Reaching a chosen minimum optical phonon frequency in ScInN2 (R-3m) by adjusting the biaxial strain in the (10-10) plane

For ScInN2 (R-3m), the biaxial strain in the (10-10) plane giving a minimum optical phonon frequency of 76.1 cm⁻¹ within 1.0 cm⁻¹ is sought through MACE-MPA-0 calculations in MACE. The accessible settings are limited to -2, -1, 0, +1 and +2 %.

At -1 %, the initial calculation yields 97.9 cm⁻¹. This is too high, and one run does not indicate the direction, so a second run at 0 % follows. It gives 93.1 cm⁻¹. Since the previous step did not go far enough, +1 % is tried and returns 82.9 cm⁻¹. Linear estimation from the last two points suggests about +1.7 %, so +2 % is run next, yielding 75.9 cm⁻¹. This value is within the tolerance, and the search stops here after four runs.

The table below collects every run reported here, ordered as carried out.

```
strain (%)	min. optical phonon at Γ (cm⁻¹)
-1	97.9
0	93.1
1	82.9
2	75.9
```